For HgTe (zinc blende), which uniaxial strain along z gives a shortest interatomic distance of 2.804 Å, within 0.002 Å? We answer this with calculations in the unnamed plane-wave code, using PBEsol. Calculations can be run only at the following settings: -2, -1.5, -0.5, 0, +0.5, +1, +2, +2.5 and +3 %.

The first run, at +2.5 %, gives 2.843 Å. So far the result is too high. Given that stretching a crystal usually moves its atoms apart, the setting on the side indicated is +2 %, and it yields 2.838 Å.

The last two points, joined by a straight line, reach the target at about -1.40 %. The closest available setting, -1.5 %, gives 2.805 Å. The result falls within the tolerance, so no further runs are needed. In all, three runs were made.

All of the runs set out above are collected in the following table, in the order in which they were made.

```
strain (%)  shortest distance (Å)
2.5                         2.843
2                           2.838
-1.5                        2.805
```